Exercise: at which biaxial strain in the plane normal to [001] does the shortest interatomic distance of GaCuSe2 (chalcopyrite) reach 2.440 Å, within 0.001 Å? We answer this with calculations using PBE in the unnamed code. A calculation is possible at 0, +0.67, +1.06 and +2.01 %, but at no other setting.

First, a run at 0 %. This gives 2.432 Å. The value so far is too low. We know that stretching a crystal usually moves its atoms apart. So the next setting is +0.67 %, on the side this points to. It gives 2.436 Å. The last two runs define a straight line. On it, the target lies at roughly +1.34 %. The closest setting we can use is +1.06 %, which gives 2.440 Å. The target of 2.440 Å is reached within the tolerance. The search ends after three runs.